Finding a chosen minimum direct gap among crystals of space group Cm

Here the question is which of 13 crystals of space group Cm gives a minimum direct gap of 2.852 eV. A deviation of 0.080 eV is allowed. The minimum direct gap is calculated candidate by candidate, using HSE06@PBE in GPAW. These calculations used fixed structures. They had been relaxed earlier with r2SCAN.

The table below shows the known mean atomic mass of each candidate.

```
candidate     mean atomic mass (u)
AlInAsP                       61.9
Li2AsPS6                      31.2
MgZn3O4                       35.6
Cd2TeSe                      107.8
Al2InBP4                      37.9
Cs4As3Cl3                     86.3
Al2Ga3InAs6                   69.0
Al4In2Sb3As3                  77.3
Al2Ga3InP6                    47.0
Al2Ga3InSb6                   92.4
ZnCdHgSe3                    102.5
InBi3Te5Se                   145.9
GaAl3As4                      56.3
```

Earlier results cover crystals of space group Cm. In them, the minimum direct gap is mostly smaller where the mean atomic mass is higher. This helps decide which candidate to try.

GaAl3As4 is calculated first. The result is 1.763 eV. That is too low. So the next crystal should have a lower mean atomic mass. The choice is Li2AsPS6, with a mean atomic mass of 31.2 u. It gives 2.835 eV. Li2AsPS6 gives 2.835 eV. This meets the target of 2.852 eV. The search took two runs.